The aim here is to find the strain along [100] under uniaxial stress at which Zn4Si2GeSnN8 (P1) attains a density of 5.627 g/cm³, to within 0.005 g/cm³. The density is computed with PBE in VASP 6.6.1. No settings other than -3, -2, -1 and 0 % were considered in the runs.

The first run, at 0 %, gives 5.534 g/cm³. The current value is too low, and the physics offers a clear guide here: stretching a crystal usually lowers its density. Following this, the search turns to -2 %, where the value is 5.596 g/cm³. A straight line through the last two runs reaches the target at about -3.0 %. The nearest available setting is -3 %, which gives 5.626 g/cm³. This meets the target of 5.627 g/cm³ within the tolerance, which concludes the search after three runs.